To find the share of In replaced by Sn for which the density of In (I4/mmm) is 6.617 g/cm³ (within 0.004 g/cm³), I ran a series of revPBE calculations in SIESTA. Only 0, 25, 50, 75 and 100 % can be used as settings.

The first run, at 0 %, gives 6.605 g/cm³. The value from the first run, taken at an end of the range, was too low. The settings left to try all lie on the same side of it. Of these, 25 % is next, with a result of 6.615 g/cm³. That is close enough to the target of 6.617 g/cm³, and no further runs were needed.